We want the volume per atom of VBrCl (Cm) to come to 22.31 Å³, give or take 0.01 Å³, and we look for the strain along [100] under uniaxial stress that does this. Each run is a PBE+D3(BJ) calculation in the unnamed code. Only -1, -0.5, 0, +0.5 and +1 % can be chosen as settings for a run.

The starting run at +1 % comes out at 22.37 Å³.

The current value is too high, and since stretching a crystal usually gives it more volume, we choose +0.5 % for the next run. It yields 22.31 Å³.

Since this lies within the tolerance, we stop here.